Which of 13 crystals that contain tin has a band gap of 0.51 eV, within 0.07 eV? Each candidate is calculated in turn. The calculations use HSE06@PBE in GPAW 26.7.0. The structures used here come from an earlier relaxation with rev-vdW-DF2.

Known values of the mean atomic mass for the candidates are these.

<table>
<tr><th>candidate</th><th>mean atomic mass (u)</th></tr>
<tr><td>Mg2CdSnO4 (Pm)</td><td>42.97</td></tr>
<tr><td>GeSnBi4Te8 (C2/m)</td><td>146.29</td></tr>
<tr><td>Sn8Te2Se3S3 (Pm)</td><td>96.12</td></tr>
<tr><td>Ge5Sn3TeSe7 (Pm)</td><td>87.48</td></tr>
<tr><td>GeSnTeS (R3m)</td><td>87.75</td></tr>
<tr><td>GeSnBi2Sb2Te8 (C2/m)</td><td>133.83</td></tr>
<tr><td>Sn2AsBr (Pmn2_1)</td><td>98.06</td></tr>
<tr><td>HfSnO3 (R-3)</td><td>69.04</td></tr>
<tr><td>SnO (Pmn2_1)</td><td>67.35</td></tr>
<tr><td>GeSnS2 (Cmc2_1)</td><td>63.86</td></tr>
<tr><td>SnPb7Se6S2 (Pm)</td><td>131.69</td></tr>
<tr><td>SiSnC2 (P-3m1)</td><td>42.70</td></tr>
<tr><td>SnPb3S4 (P4mm)</td><td>108.57</td></tr>
</table>

The candidates are crystals that contain tin. For such crystals that contain tin, earlier results link a higher mean atomic mass with a smaller band gap in most cases. The choice relies on this link. The opening candidate is Sn8Te2Se3S3, with a result of 0.71 eV. This lies above the target. The search moves to a higher mean atomic mass. The candidate is SnPb3S4 (108.57 u), and it gives 0.79 eV. Against the rule of thumb, SnPb3S4 moved the value away from the target. The mean atomic mass does not settle everything. The search carries on. Since the value exceeds the target, the search moves to SnPb7Se6S2, whose mean atomic mass of 131.69 u is higher. Its result is 0.46 eV. That is the crystal looked for. No further candidates are needed.